We seek the biaxial strain in the (0001) plane at which Zn5Te4S (R3m) has a minimum direct gap of 0.46 eV, to within 0.01 eV, and determine it with PBEsol calculations in Quantum ESPRESSO. For this question the available settings are -1.2, 0, +1.2 and +2.4 %, and the answer must be drawn from among them.

The search starts at 0 %, where the calculation gives 0.50 eV. This is too high, and a single run does not tell us in which direction to move, so a second run is made at +1.2 %. It gives 0.54 eV. The last two runs, joined by a straight line, point to roughly -1.2 %. At -1.2 %, the nearest available setting, the result is 0.46 eV. This lies within the tolerance of the target, so the search ends after three runs.